# Setting the pressure to obtain a given effective hole mass for CaF2 (fluorite)

Using GLLB-SC in GPAW 26.7.0, we determine the pressure at which CaF2 (fluorite) attains an effective hole mass of 2.36 mₑ, to within 0.02 mₑ. A relaxation with PBEsol provides the crystal structures used here. We compute this quantity only at 0, 5, 10 and 20 GPa.

We start at 0 GPa and obtain 2.50 mₑ. Because the first run sits at an extreme setting and its value exceeds the target, every remaining candidate lies on one side. The next run uses 5 GPa and yields 2.36 mₑ. This result lies within the tolerance, and the search ends.